We look for a longitudinal speed of sound of 4.93 km/s, within 0.10 km/s, among 14 crystals of three elements. The longitudinal speed of sound is calculated with MACE-MPA-0 in MACE 0.3.16, one candidate at a time.

From earlier calculations, each candidate has a known volume per atom. The table collects them.

```
candidate,structure,volume per atom (Å³)
Ta5V3N8,Fmm2,10.2
VMn2Al,Heusler,12.2
In4Sb3P,Amm2,33.6
FeNiPt2,Pmmm,13.7
Co2PdPt,P2_1/m,13.5
Co2AgIr,Pmm2,13.9
Ca3GaO,Pm-3m,22.2
ZnTeO4,P2/c,11.7
Zn3CdO4,P-43m,13.4
SnPb2S3,P-3m1,26.5
Co2NiCu,Cm,11.2
YInS2,R3m,26.2
Na3IO,Pm-3m,21.5
In2CuAg,Pmm2,20.3
```

Earlier results for crystals of three elements link the two properties the opposite way: a larger volume per atom mostly comes with a lower longitudinal speed of sound. This holds for crystals of three elements, and we use it to guide the choice.

First candidate: Co2NiCu. Its longitudinal speed of sound is 5.87 km/s. We are above the target. So we look for a larger volume per atom. Co2AgIr, at 13.9 Å³, gives 4.30 km/s. The linear estimate from the last two results is a volume per atom of about 12.8 Å³. Zn3CdO4, at 13.4 Å³, is the nearest one left. Its result is 5.27 km/s. That is too high. So next we pick a crystal with a larger volume per atom: FeNiPt2, at 13.7 Å³. It gives 4.66 km/s. The result is too low. We move to a smaller volume per atom and take Co2PdPt (13.5 Å³). It gives 4.99 km/s. This is the crystal we were looking for.